The task is to tune the biaxial strain in the (010) plane for W2MoO9 (Cmmm) until its volume per atom is 15.415 Å³, give or take 0.040 Å³. Each run is a vdW-DF-cx calculation in SIESTA 5.4.2. The setting is limited to a fixed set. It can take -1, 0, +1 and +2 %, and nothing in between.

At 0 %, the first run gives 15.160 Å³. The current result is too low. We know that stretching a crystal usually gives it more volume. So we move to +1 %. The result there is 15.417 Å³.

The target of 15.415 Å³ is met at +1 %, with 15.417 Å³. For exactly 15.415 Å³, interpolation gives a setting of about +0.99 %.